Aim: among 8 crystals that contain zirconium, find one with an elastic constant C33 of 42.40 GPa, within 10.00 GPa. Candidates are calculated one by one with SevenNet-0+D3(BJ) in SevenNet. Earlier calculations give the following volume per atom for the candidates.

```json
[
  {"candidate": "ZrHfO4", "structure": "I-4m2", "volume per atom (Å³)": 14.39},
  {"candidate": "ZrHf2SnS8", "structure": "I-42m", "volume per atom (Å³)": 20.20},
  {"candidate": "BaZrI2O2", "structure": "P4mm", "volume per atom (Å³)": 24.00},
  {"candidate": "ZrHfSe4", "structure": "I-4m2", "volume per atom (Å³)": 25.16},
  {"candidate": "NaZr2BiO6", "structure": "P4/mmm", "volume per atom (Å³)": 14.11},
  {"candidate": "Sc4ZrTi2O12", "structure": "R-3", "volume per atom (Å³)": 11.33},
  {"candidate": "Ba3ZrSn2O9", "structure": "P-3m1", "volume per atom (Å³)": 14.65},
  {"candidate": "ZrHfSiGeO8", "structure": "I-4", "volume per atom (Å³)": 10.17}
]
```

Among crystals that contain zirconium, those with a larger volume per atom have mostly had a lower elastic constant C33 in earlier results. The choice follows this trend. Starting with NaZr2BiO6, the elastic constant C33 comes out as 320.65 GPa. A larger volume per atom should lower the result. Candidate ZrHfSe4 (25.16 Å³) gives 36.60 GPa. That matches the target within tolerance. The search ends with this crystal.